The task is to find the pressure at which CaCN2 (R-3m) has a volume per atom of 14.49 Å³, to within 0.07 Å³. The volume per atom is calculated with PBE in CP2K. The available settings are 0, 2, 4, 6 and 8 GPa, and no other values can be run.

We start at 0 GPa. The result is 14.95 Å³.

The value so far is too high. Since pressure lowers the volume per atom, the next setting to try is 2 GPa, which gives 14.51 Å³.

The result at 2 GPa, 14.51 Å³, lies close enough to 14.49 Å³. The search ends here.